The target is a band gap of 0.299 eV, within 0.020 eV, among 10 crystals with the zinc-blende structure. Each candidate's band gap is calculated in turn with PBE+SOC in Elk. These values rest on structures relaxed with PBE. The table gives the known mean atomic mass of each candidate.

| candidate | mean atomic mass (u) |
|---|---|
| TaGe | 127 |
| NbC | 52 |
| GePb | 140 |
| CdTe | 120 |
| SnC | 65 |
| MgTe | 76 |
| GeSn | 96 |
| SiGe | 50 |
| GaSb | 96 |
| InP | 73 |

The choice of candidates rests on earlier results for crystals with the zinc-blende structure: those with a higher mean atomic mass mostly have a smaller band gap. First candidate: SnC, giving 0.601 eV. The result is above the target, so I took MgTe, with a higher mean atomic mass of 76 u. It gives 2.060 eV. Against the rule of thumb, MgTe moved the value away from the target. The mean atomic mass evidently does not decide alone. I continued from there. Since the value is too high, the next choice is GePb, whose mean atomic mass is higher at 140 u. The result is 0.000 eV. The last two results give a linear estimate of about 131 u for the mean atomic mass. Among the remaining candidates, TaGe is nearest at 127 u. It gives 0.000 eV. The value is too low, so a lower mean atomic mass is needed. CdTe, at 120 u, gives 0.305 eV. That meets the target of 0.299 eV, and the search stops after five runs.